The task is to find a pressure for PbTe (rock salt). At that pressure, the band gap should be 0.479 eV, within 0.005 eV. Calculations with LDA in GPAW answer this. The settings at which a calculation may be performed are restricted to 0, 0.5, 1, 1.5 and 2 GPa.

Start at 0 GPa. The result is 0.516 eV.

The first run used a setting at one end of the range. Its result was too high. Only settings on one side remain. The next run uses 0.5 GPa. It gives 0.492 eV.

A linear estimate puts the target near 0.77 GPa. The nearest setting available is 1 GPa. There the result is 0.469 eV.

The available settings cannot reach 0.479 eV. The target lies between the results of the neighbours 0.5 GPa and 1 GPa. Each result is outside the tolerance. The nearer one belongs to 1 GPa: 0.469 eV. On a straight line, the target would be reached at about 0.78 GPa.